# Cs2BrCl (P4/mmm): the biaxial strain in the (001) plane needed for a target band gap

For Cs2BrCl (P4/mmm), the biaxial strain in the (001) plane is sought that brings the band gap to 4.62 eV, within 0.01 eV, using PBEsol calculations in GPAW. No setting other than 0, +1.2, +2.4 and +3.6 % can be run.

The first run, at 0 %, gives 4.66 eV.
An extreme setting was tried first and returned a value above the target. The search continues on the one side left, with +2.4 %, which gives 4.56 eV.
A straight line through the last two runs reaches the target at about +1.0 %. The nearest available setting, +1.2 %, gives 4.62 eV.
This is within the tolerance, so the search ends.